At which strain along [100] under uniaxial stress does the mean nearest-neighbour distance of Ni3PtSi3Ge (Pm) reach 2.3084 Å, within 0.0004 Å? Calculations with r2SCAN in VASP 6.6.1 answer this question. Calculations can only be run at -1, 0, +1 and +2 %.

A first run at 0 % results in 2.3057 Å. Because stretching a crystal usually moves its atoms apart, a value that is too low calls for a move toward +1 %. The run there gives 2.3085 Å. That is close enough to 2.3084 Å, so the search stops after two runs. An interpolation between the runs places exactly 2.3084 Å at about +0.96 %.